## How the pressure controls the mean nearest-neighbour distance of NbO (Pm-3m)

In this exercise we ask at which pressure the mean nearest-neighbour distance of NbO (Pm-3m) reaches 2.0678 Å, within 0.0007 Å. We answer the question with LDA calculations in GPAW. The set of possible settings is fixed: runs can be made at 0, 1.5, 3 and 6 GPa, but not at any other value.

At 0 GPa, where we start, the calculation gives 2.0735 Å.

Since the value is too high and pressure usually brings the atoms closer together, there is no need to test settings on the other side. The next run, at 1.5 GPa, produces 2.0699 Å.

A linear estimate from the last two runs puts the target at roughly 2.4 GPa. The nearest setting available is 3 GPa, which gives 2.0663 Å.

Since 1.5 GPa and 3 GPa are neighbouring settings and neither of their results comes within the tolerance of the target, there is nothing left to try, even though the target of 2.0678 Å lies between them. We therefore record 3 GPa, with 2.0663 Å, as the closest setting, and note that linear interpolation puts the target at about 2.4 GPa.